This entry records a search for the biaxial strain in the (0001) plane at which Bi2Te3 (R-3m) has a band gap of 0.47 eV, to within 0.01 eV. All runs use mBJ in VASP 6.6.1. The crystal structures were relaxed beforehand with PBE+D3(BJ). Only the settings -2, -1, 0, +1 and +2 % were available for the calculations.

At 0 %, the result was 0.53 eV.

The value exceeds the target, and one run alone does not indicate the direction. A second run at −2 % gave 0.66 eV.

According to a linear estimate based on the last two runs, the target lies at about +0.9 %. The nearest possible setting is +1 %, and it gave 0.47 eV.

This result falls within the accepted tolerance around the target of 0.47 eV. No further setting was tested.